The question is which of 8 crystals of the NiAs type reaches a Fermi velocity of 3.2 ×10⁵ m/s, within 0.1 ×10⁵ m/s. Candidates are calculated one after another using PBEsol in FLEUR MaX-R8.1. These calculations use structures previously relaxed with PBE.

The mean atomic mass is already known for every candidate and is listed below.

| candidate | mean atomic mass (u) |
|---|---|
| NiAs | 66.8 |
| NbS | 62.5 |
| MnP | 43.0 |
| VSe | 65.0 |
| MnAs | 64.9 |
| GeSn | 95.7 |
| MnBi | 132.0 |
| MnSb | 88.3 |

Earlier results for crystals of the NiAs type show that those with a higher mean atomic mass mostly have a higher Fermi velocity. This guides the choice.

1. A first calculation for NiAs gives 5.2 ×10⁵ m/s.
2. That is too high, so the next candidate should have a lower mean atomic mass: MnP, with 43.0 u, which gives 3.2 ×10⁵ m/s.

The search ends here, with this crystal as the answer.